Among 9 crystals of space group Pm that contain arsenic, the aim is to find one with a band gap of 0.8 eV, within 0.1 eV, by calculating the band gap with r2SCAN in VASP for one candidate after another. The structures used here had been relaxed beforehand with LDA. Already known for each candidate is the mean atomic mass, given in the following table.

\begin{tabular}{lr}
\hline
candidate & mean atomic mass (u) \\
\hline
Al2In8Sb3AsP6 & 79.93 \\
Al2In8SbAs3P6 & 75.24 \\
Al7GaAs8 & 53.62 \\
Al3Ga2In3As8 & 72.76 \\
AlIn4SbAsP3 & 77.59 \\
GaSb7As8 & 95.09 \\
AlGa4In3As8 & 78.11 \\
Al2InBAs4 & 59.91 \\
GaIn7As8 & 92.05 \\
\hline
\end{tabular}

Earlier results for crystals of space group Pm that contain arsenic show that those with a higher mean atomic mass mostly have a smaller band gap, which guides the choice among these candidates. The first candidate is Al2In8Sb3AsP6, and its band gap comes out as 0.0 eV. Next, because the value is too low, comes Al2InBAs4, whose mean atomic mass of 59.91 u is lower. Its result is 0.8 eV. The crystal thus meets the target within the tolerance, and the search ended.